## Finding the share of O replaced by S that gives CaZnO2 (Pmmn) a chosen lattice parameter b

At which share of O replaced by S does the lattice parameter b of CaZnO2 (Pmmn) come to 5.5122 Å, within 0.0300 Å? This is answered with calculations using MACE-MPA-0 in MACE. At settings other than 0, 25, 75 and 100 %, no runs could be done.

The first run, at 0 %, gives 4.7281 Å. With the first run at the limit of the range and its value too low, only the settings on the far side were left to try. 75 % came next and gave 5.5016 Å. This is within the tolerance, so the search ended after two runs.